# The elastic constant C44 of crystals of space group P4/mmm that contain mercury: a screening study

The search covers 8 crystals of space group P4/mmm that contain mercury, with a target elastic constant C44 of 57.47 GPa and a tolerance of 2.00 GPa. The elastic constant C44 of one candidate at a time is calculated with PBE in VASP.

For each candidate, the formation energy from previous calculations is given in the table below.

| candidate | formation energy (eV/atom) |
|---|---|
| Zr4CuHg | -0.1534 |
| CdHgS2 | -0.2169 |
| LiHgO | -0.8702 |
| CsHgIBr2 | -1.0026 |
| Ba2ZnHgO4 | -1.7745 |
| GaNi3Hg2 | 0.0005 |
| Ni2HgSi | -0.1945 |
| MgHgS2 | -0.6344 |

Among crystals of space group P4/mmm that contain mercury, those with a higher formation energy have mostly had a higher elastic constant C44 in earlier results, and the search uses this as a guide.

First, CsHgIBr2 is calculated. Its elastic constant C44 is 5.64 GPa.

The result is too low. The next candidate, Zr4CuHg, has a higher formation energy (-0.1534 eV/atom) and gives 59.36 GPa.

The result agrees with the target of 57.47 GPa within the tolerance. The search ends with this crystal.